Calculations with rev-vdW-DF2 in VASP determine the strain along [11-20] under uniaxial stress that brings the mean nearest-neighbour distance of TiGe2SbTe5 (P3m1) to 2.862 Å within 0.001 Å. Only the settings -3, -2, -1 and 0 % are available for runs.

Run 1 at 0 %: 2.888 Å. It is known that stretching a crystal usually moves its atoms apart. With the value too high, this favours -2 %, which gives 2.871 Å. A straight line through the last two runs reaches the target at about -3.1 %. The nearest available setting, -3 %, gives 2.862 Å. That matches 2.862 Å within tolerance, and the search stops here, after three runs.